Which of 11 crystals of two elements has a bulk modulus of 225 GPa, to within 7 GPa? To answer this, the bulk modulus is calculated for individual candidates in turn, using AFQMC in the unnamed plane-wave code.

The following table summarises the volume per atom of the candidates, taken from earlier calculations.

```json
[
  {"candidate": "GaSb (zinc blende)", "volume per atom (Å³)": 28.109},
  {"candidate": "PbS (rock salt)", "volume per atom (Å³)": 25.880},
  {"candidate": "PbF2 (fluorite)", "volume per atom (Å³)": 17.064},
  {"candidate": "BN (zinc blende)", "volume per atom (Å³)": 5.870},
  {"candidate": "MgO (CsCl type)", "volume per atom (Å³)": 9.059},
  {"candidate": "BP (zinc blende)", "volume per atom (Å³)": 11.634},
  {"candidate": "GaAs (zinc blende)", "volume per atom (Å³)": 22.588},
  {"candidate": "BAs (zinc blende)", "volume per atom (Å³)": 13.634},
  {"candidate": "CdS (rock salt)", "volume per atom (Å³)": 19.878},
  {"candidate": "CdTe (zinc blende)", "volume per atom (Å³)": 34.331},
  {"candidate": "MgS (zinc blende)", "volume per atom (Å³)": 22.541}
]
```

The selection relies on a trend seen in earlier results for crystals of two elements: those with a larger volume per atom mostly have a lower bulk modulus.

The initial candidate is GaAs, which gives 84 GPa. Since the result falls short of the target, the next candidate should have a smaller volume per atom. This is MgO (9.059 Å³), which gives 166 GPa. The result lies below the target, so BN is taken next because of its smaller volume per atom of 5.870 Å³. It gives 389 GPa. The results to date indicate that the sought crystal would have its volume per atom in the range 5.870 Å³ to 9.059 Å³. This follows from the rule that directed the search. Of the candidates still untried, none falls within this range. The best result obtained was 166 GPa, for MgO.